## Which of the sheets that contain tin meets the energy above the bulk requirement

Out of 12 sheets that contain tin, one with an energy above the bulk of 0.391 J/m² is wanted, within 0.005 J/m². The energy above the bulk of each candidate is calculated separately, with r2SCAN+D3(BJ) in the unnamed code. Earlier calculations give the mean nearest-neighbour distance of each candidate, as listed below.

\begin{tabular}{lrr}
\hline
candidate & form & mean nearest-neighbour distance (Å) \\
\hline
Sn2O3 & 2 layers & 2.07 \\
MgSn5O6 & single layer & 2.12 \\
CdSn5O6 & single layer & 2.16 \\
Pt2Sn3S10 & 2 layers & 2.47 \\
FeSn2C6N6 & 2 layers & 1.35 \\
HfSn3S8 & 2 layers & 2.56 \\
MgSn2O3 & single layer & 2.09 \\
NbSnSeS3 & 2 layers & 2.48 \\
ZrHfSn2S8 & single layer & 2.54 \\
Sn3Se5S & 2 layers & 2.66 \\
Sn2SeS3 & 2 layers & 2.60 \\
SnS2 & 2 layers & 2.57 \\
\hline
\end{tabular}

In earlier results for sheets that contain tin, the mean nearest-neighbour distance and the energy above the bulk mostly move in opposite directions, so that a larger mean nearest-neighbour distance tends to mean a lower energy above the bulk. The candidates are picked with this in mind.

The first candidate is SnS2, and its energy above the bulk comes out at 0.297 J/m². This is too low, so the next candidate has a smaller mean nearest-neighbour distance: MgSn2O3, whose mean nearest-neighbour distance is 2.09 Å. It gives 0.314 J/m². Since the value is too low, the next choice is FeSn2C6N6, with a smaller mean nearest-neighbour distance of 1.35 Å. The result is 0.390 J/m². This crystal meets the requirement, and the search ends here.